# Finding the biaxial strain in the (0001) plane that gives TiTaSnS6 (P3m1) a chosen mean nearest-neighbour distance

In this search, the setting that changes is the biaxial strain in the (0001) plane, and the goal is a mean nearest-neighbour distance of 2.4855 Å for TiTaSnS6 (P3m1), within 0.0020 Å. All runs use r2SCAN+D3(BJ) in VASP. It helps to keep in mind that the calculations cover just -1, 0, +1 and +2 %, and nothing beyond these settings.

At 0 %, the starting point, the result is 2.4814 Å. The value so far is too low. Since stretching a crystal usually moves its atoms apart, the next setting to try is +2 %, on the side this points to. It gives 2.4983 Å. With the target caught between 0 % and +2 %, a run at +1 % comes next. The result is 2.4898 Å. The search ends without a match. Between 0 % and +1 %, which sit next to each other among the available settings, the result passes through 2.4855 Å, but neither run lands close enough. Of the two, 0 % comes nearest, at 2.4814 Å. Interpolating in a straight line suggests the target would be reached at about +0.5 %.